**The maximum zone-centre phonon frequency without LO shift of crystals of space group Pm-3m: looking for a match**

Calculations with PBEsol in VASP are used to identify which of 14 crystals of space group Pm-3m reaches a maximum zone-centre phonon frequency without LO shift of 389.67 cm⁻¹, within 20.00 cm⁻¹. The candidates are treated one at a time.

Earlier calculations provide the volume per atom of each candidate, as listed below.

```
candidate  volume per atom (Å³)
Rb3BrO                   32.401
Lu3TlC                   21.003
Mg3CdO4                  10.615
GaCo3N                   10.100
MgNi3C                   10.749
ZnNi3C                   10.316
Ba3PbS4                  30.658
ErRh3C                   13.917
SiPb3O                   23.556
Ca3TeC                   24.390
ZrRu3C                   13.274
Y3TlC                    22.961
Hf3VN4                   10.830
Sc4C3N                   12.140
```

Previous results for crystals of space group Pm-3m reveal that the volume per atom and the maximum zone-centre phonon frequency without LO shift tend to move in opposite directions, those with a larger volume per atom mostly having a lower maximum zone-centre phonon frequency without LO shift. This helps to narrow the search. The search starts with Sc4C3N, which gives 493.52 cm⁻¹. Too high, then. Moving to a larger volume per atom leads to ErRh3C (13.917 Å³), for which the calculation returns 384.19 cm⁻¹. That matches the target of 389.67 cm⁻¹, so this crystal is the one being looked for.